The task is to bring the formation energy of AlGa3In4N8 (Pm) to -0.7854 eV/atom, within 0.0400 eV/atom, by changing the share of In replaced by Y. Each run is a PBE calculation in ABINIT. Only a fixed set of settings can be used. These are 0, 25, 50, 75 and 100 %.

We start at 100 %. The result is -0.9615 eV/atom.

The first run already sat at an end of the range and came out too low. So the search can only move in one direction. We try 75 % next. It gives -0.7761 eV/atom. This meets the target. At 75 %, the value is -0.7761 eV/atom. The search took two runs.